**Search over pressure for a set lattice parameter b in TiNb4VN6 (Pmm2)**

Target: a lattice parameter b of 4.346 Å for TiNb4VN6 (Pmm2), within 0.002 Å. The setting varied is pressure, and each run uses r2SCAN in VASP. Calculations are restricted to 0, 4, 8 and 12 GPa, with no values in between.

At 4 GPa, the first result is 4.330 Å. Because pressure usually shortens the lattice parameters, a value that is too low points towards 0 GPa. That setting yields 4.347 Å. That is close enough to 4.346 Å, and the search finishes here.